## Determination of the biaxial strain in the (001) plane that sets the density of Sc2TaVO8 (I-4)

The aim is to find the biaxial strain in the (001) plane at which Sc2TaVO8 (I-4) has a density of 5.697 g/cm³, within 0.020 g/cm³. The density is calculated with PET-MAD-S 1.6 in UPET. The available settings are restricted to -1.5, 0, +1.5 and +3 %.

The first run, at +3 %, gives 5.592 g/cm³.

So far the result is too low. It is known that stretching a crystal usually lowers its density. The next setting is therefore +1.5 %, and it yields 5.701 g/cm³.

With this result inside the tolerance of the target, the search is complete.